The search looks among 12 crystals of the CdI2 type for one with a density of 5.72 g/cm³ ± 0.10 g/cm³. Candidates are calculated one by one with rVV10 in the unnamed code. The mean atomic mass of each candidate is already known and listed below.

| candidate | mean atomic mass (u) |
|---|---|
| MnCl2 | 41.95 |
| PdS2 | 56.85 |
| CoI2 | 104.24 |
| SiSe2 | 62.01 |
| PbBr2 | 122.34 |
| Al2Ni | 37.55 |
| SiTe2 | 94.43 |
| SnS2 | 60.94 |
| ZrTe2 | 115.47 |
| TiS2 | 37.33 |
| WTe2 | 146.35 |
| MgCl2 | 31.74 |

Earlier results show a trend for crystals of the CdI2 type. Those whose mean atomic mass is higher mostly have a higher density, and this guides the selection.

For PdS2, the first candidate, the density comes out at 5.17 g/cm³.

Too low. Next is SiSe2, whose mean atomic mass is higher at 62.01 u. Result: 4.62 g/cm³.

The result for SiSe2 moved away from the target, against the rule of thumb, so the mean atomic mass is not all that counts. The search continues. To bring the value up, SiTe2 is chosen for its higher mean atomic mass of 94.43 u. It yields 5.47 g/cm³.

The last two results, on a straight line, place the target near a mean atomic mass of 103.97 u. We take CoI2, the closest of the rest at 104.24 u, and obtain 5.65 g/cm³.

Result: CoI2, with 5.65 g/cm³, meets the target of 5.72 g/cm³.